Which of 12 films with (100) faces has a minimum direct gap of 1.602 eV, within 0.090 eV? We calculate the minimum direct gap one candidate at a time with PBE in VASP 6.6.1. Here is the mean nearest-neighbour distance of each candidate, taken from earlier calculations.

| candidate | crystal structure | film | mean nearest-neighbour distance (Å) |
|---|---|---|---|
| GaIn4As3P2(100) | Imm2 | 4.2 Å | 2.52 |
| VAlO4(100) | I-4m2 | 5.5 Å | 1.77 |
| CaHfTeO2(100) | I4mm | 3.8 Å | 2.22 |
| ZrHfS4(100) | I-4m2 | 10.1 Å | 2.44 |
| GeO2(100) | rutile | 9.0 Å | 1.87 |
| LaNbSi2O8(100) | I-4m2 | 6.9 Å | 1.74 |
| In3SbAs2(100) | Imm2 | 8.9 Å | 2.70 |
| InAuAsCl(100) | Pmn2_1 | 6.1 Å | 2.46 |
| HfO2(100) | Pca2_1 | 5.3 Å | 1.99 |
| CuAgAs2S2(100) | Pmn2_1 | 3.9 Å | 2.27 |
| Zr2SiSnO8(100) | I-4m2 | 10.2 Å | 1.86 |
| YNbO4(100) | P2_1 | 5.2 Å | 1.99 |

Earlier results show a trend for films with (100) faces. A larger mean nearest-neighbour distance usually comes with a smaller minimum direct gap. We choose candidates with this in mind.

The search begins with GaIn4As3P2(100). The result is 1.291 eV.

This is too low, so we pick a crystal with a smaller mean nearest-neighbour distance: ZrHfS4(100), at 2.44 Å. It gives 1.486 eV.

Since the result is too low, the next candidate has a smaller mean nearest-neighbour distance: CuAgAs2S2(100), at 2.27 Å, giving 0.362 eV.

This breaks the rule of thumb: CuAgAs2S2(100) lands further from the target. The mean nearest-neighbour distance is only a rough guide. The search goes on. Since the result is too low, the next candidate has a smaller mean nearest-neighbour distance: GeO2(100), at 1.87 Å, giving 1.944 eV.

This is too high, so we pick a crystal with a larger mean nearest-neighbour distance: HfO2(100), at 1.99 Å. It gives 4.096 eV.

HfO2(100) goes the wrong way, against the rule of thumb. The mean nearest-neighbour distance alone does not decide the result. Since the result is too high, the next candidate has a larger mean nearest-neighbour distance: CaHfTeO2(100), at 2.22 Å, giving 1.643 eV.

This crystal is the one we were looking for.